Controlling the band gap of HfSnO4 (Cmmm) with the biaxial strain in the (100) plane

The task is to find the biaxial strain in the (100) plane that gives HfSnO4 (Cmmm) a band gap of 4.745 eV within 0.010 eV. Each run is a PBE0@PBE calculation in GPAW. All geometries come from an earlier relaxation with PBE. Calculations can only be done at -0.8, 0, +0.8 and +1.6 %.

I started at 0 %, which gives 4.651 eV.

The value is below the target. With a single point the direction is unknown, so I tried +0.8 % next, which gives 4.558 eV.

The straight line through the two most recent points crosses the target at about −0.81 %. Running at −0.8 %, the nearest option, gives 4.743 eV.

The value is acceptably close to 4.745 eV, so no further runs are needed.